## Finding the pressure at which WMoO6 (Cmm2) has a given lattice parameter c

The task is to find the pressure at which WMoO6 (Cmm2) has a lattice parameter c of 3.847 Å. A deviation of 0.005 Å is allowed. Each run is a calculation with PBE, done in VASP. Calculations are available only at 0, 3, 6 and 9 GPa.

First, a run at 0 GPa. This gives 3.945 Å.

The value so far is too high. We know that pressure usually shortens the lattice parameters. So the next setting is 6 GPa, on the side this points to. It gives 3.872 Å.

The last two runs define a straight line. On it, the target lies at roughly 8.1 GPa. The closest setting we can use is 9 GPa, which gives 3.850 Å.

This is within the tolerance, so the search ends.